The runs below search for the biaxial strain in the (111) plane that gives C (diamond) an in-plane stress of -14.92 GPa, allowing 1.00 GPa either way. They were done with non-SCC DFTB in DFTB+. Calculations exist at -1, -0.5, +0.5 and +1 %. Settings in between were not run.

A first run is made at +1 %. It gives 12.86 GPa. The value so far is too high. Since more stretching needs more tensile stress, the next run uses +0.5 %, which gives 6.62 GPa. From a straight line through the last two points, the target lies at about -1.23 %. The run at -1 %, which is closest to that, gives -14.44 GPa. This meets the target of -14.92 GPa within the tolerance. The search took three runs in total.